At which biaxial strain in the (001) plane does the volume per atom of MnCdGeO4 (Imma) come to 11.793 Å³, within 0.020 Å³? Calculations with PBEsol in Quantum ESPRESSO answer the question. For this question, the data set offers runs at -1.2, 0, +1.2 and +2.4 % and nowhere else.

Starting at 0 %, the calculation gives 11.924 Å³.

Because the value is too high and stretching a crystal usually gives it more volume, the search chooses -1.2 % next. That run returns 11.792 Å³.

This value falls within the tolerance of the target, so the search ends here after two runs.